The question is which biaxial strain in the (110) plane gives BaZrO3 (cubic perovskite) a strain normal to the plane of 1.10 %, with a tolerance of 0.10 %. PBE calculations in SIESTA settle it. The available settings are -1.6, -0.8, +0.8 and +1.6 %. No other setting can be run.

At +1.6 %, the first calculation gives -1.03 %. It is known that a crystal that is stretched in a plane usually gets thinner across it. Because the current value is too low, the next run used +0.8 % and obtained -0.53 %.

The last two runs, joined by a straight line, point to about -1.81 %. At -1.6 %, the nearest available setting, the result is 1.05 %. Since the result is within the tolerance, the search ends.